The aim was to find the share of Al replaced by In for which the shear modulus of AlCuO2 (R-3m) equals 76 GPa to within 2 GPa. To this end, PET-OMAD-S calculations were run with UPET 0.3.1. For this search, computations are limited to the settings 0, 33.3, 66.7 and 100 %.

The search was started at 66.7 %. The result was 54 GPa.

The first value lies below the target. To establish which way to proceed, a second run was carried out at 0 %. The result was 77 GPa.

This lies within the tolerance, and the search is ended.